**Exercise: the band gap of Y2Sc4InN7 (R3m) as a function of the biaxial strain in the (11-20) plane**

Problem: at which biaxial strain in the (11-20) plane does the band gap of Y2Sc4InN7 (R3m) reach 0.292 eV, within 0.005 eV? We answer this with PBE calculations in VASP. Calculations are available only at the following settings: 0, +1, +2 and +3 %.

To start, we try 0 %, which gives 0.348 eV.

Here the first result is too high, and it came from an extreme setting. That leaves settings on one side only. Taking +2 % next, we obtain 0.293 eV.

Here the result meets the target within the tolerance, and the search is complete after two runs.